### AlPO4 (I-4): the biaxial strain in the (001) plane that gives a wanted minimum direct gap

Question: which biaxial strain in the (001) plane gives AlPO4 (I-4) a minimum direct gap of 7.770 eV, to within 0.010 eV? Runs with GPAW at the HSE06@PBE level settle it. Prior to these runs, each structure was relaxed with r2SCAN. We can run at -2, -1, 0, +1 and +2 % and at no other setting.

The run at 0 % comes first and gives 7.668 eV. Since the value is too low and one run leaves the direction open, we test −1 % and get 7.719 eV. A linear estimate from the last two runs puts the target at about −2.0 %, so we run the closest setting, −2 %, and get 7.767 eV. The target, 7.770 eV, is met within tolerance, and the search ends.